One of 12 crystals of space group P-6m2 that contain nitrogen is to be found whose elastic constant C33 is 563.30 GPa, to within 10.00 GPa. r2SCAN calculations in the unnamed code treat one candidate at a time.

Earlier calculations give the formation energy of each candidate:

```
candidate  formation energy (eV/atom)
Nb2VCN2                         −0.92
NbMo3N4                         −0.69
VWN2                            −0.83
TaMo3N4                         −0.70
Zr2TaNbN4                       −1.56
HfNb3N4                         −1.43
ZrNb3N4                         −1.44
CrMoCN                          −0.23
Zr2HfTaN4                       −1.71
TaNbN2                          −1.34
Ta2MoN3                         −0.99
VMo3N4                          −0.65
```

The choice uses a trend from earlier results for crystals of space group P-6m2 that contain nitrogen: where the formation energy is higher, the elastic constant C33 is mostly higher.

VMo3N4 is calculated first and gives 801.02 GPa. Too high, so next a crystal with a lower formation energy: Zr2HfTaN4, at −1.71 eV/atom. It gives 563.16 GPa. With 563.16 GPa, Zr2HfTaN4 meets the target. The search took two runs.